I looked for a crystal among 10 crystals that contain titanium with a density of 8.317 g/cm³, give or take 0.300 g/cm³. Each candidate was calculated in turn with MACE-MPA-0 in MACE.

This table gives the mean atomic mass of each candidate, known before the search.

| candidate | mean atomic mass (u) |
|---|---|
| Ti3InN (Pm-3m) | 54 |
| Ti2GaCuO6 (R3) | 32 |
| HfTi5Sn4 (P4/m) | 89 |
| TiAl (Amm2) | 37 |
| Hf4Ti3N7 (R-3m) | 68 |
| TiTaCN (R3m) | 64 |
| TiAl8Ag3 (C222) | 49 |
| HfTi2VO8 (Imm2) | 38 |
| TiIr2RuO8 (Pmmm) | 55 |
| TiSi6C7 (R3m) | 21 |

In earlier results for crystals that contain titanium, the density is mostly higher when the mean atomic mass is higher. This trend guides the choice.

1. For TiSi6C7, the first one I calculated, the density is 3.252 g/cm³.
2. Below the target, so I went to a higher mean atomic mass. TiIr2RuO8 (55 u) gives 8.300 g/cm³.

This crystal fits the target within the tolerance, and I stopped the search after two runs.